Task: among 9 crystals that contain aluminium, find one with a band gap of 2.850 eV (tolerance 0.200 eV). Method: PBE, in GPAW, one candidate per run. All structures were first relaxed with r2SCAN.

Already available for all candidates is the mean atomic mass:

| candidate | mean atomic mass (u) |
|---|---|
| AlGaSbP (Pmm2) | 62.36 |
| ScAlTl2F8 (I4/mmm) | 52.72 |
| Al3Ga2InAs2P4 (Cm) | 50.75 |
| TaAlRu2 (P4/mmm) | 102.52 |
| Al10CuMo (R-3) | 35.78 |
| Al2O3 (Pna2_1) | 20.39 |
| Sc5AlN6 (P2/m) | 27.98 |
| Al3Cu2Ir (Fmm2) | 66.71 |
| Al2PO5 (P-1) | 20.62 |

In earlier results for crystals that contain aluminium, the band gap is mostly smaller where the mean atomic mass is higher. This is used to select among the candidates.

For Al2PO5, the first candidate, the band gap is 3.674 eV.

Too high. Next candidate, higher in mean atomic mass: Al10CuMo (35.78 u), with 0.000 eV.

Since the last result is too low, the next candidate has a lower mean atomic mass: Sc5AlN6, at 27.98 u, giving 0.182 eV.

After three runs, the search ends without a match. The results and the search rule place the required mean atomic mass between 20.62 u and 27.98 u, and none of the untried candidates falls in that range. The nearest value obtained is Al2PO5's, 3.674 eV.